Problem: find the biaxial strain in the (11-20) plane for which the strain normal to the plane of GaInAsN (R3m) is 3.2 %, within 0.3 %. Method: calculations with PET-OMat-S, carried out in UPET. Calculations can only be carried out at the following settings: -2, -1, +1 and +2 %.

The first run, at +2 %, gives -3.0 %. The value so far is too low. Since a crystal that is stretched in a plane usually gets thinner across it, the next setting to try is -1 %, which gives 1.5 %.

A straight line through the last two runs reaches the target at about -2.1 %. The nearest available setting is -2 %, which gives 3.1 %. This is within the tolerance of the target, so the search ends here.

Here are all the runs in the sequence in which they were done.

\begin{tabular}{lr}
\hline
strain (\%) & normal strain (\%) \\
\hline
2 & -3.0 \\
-1 & 1.5 \\
-2 & 3.1 \\
\hline
\end{tabular}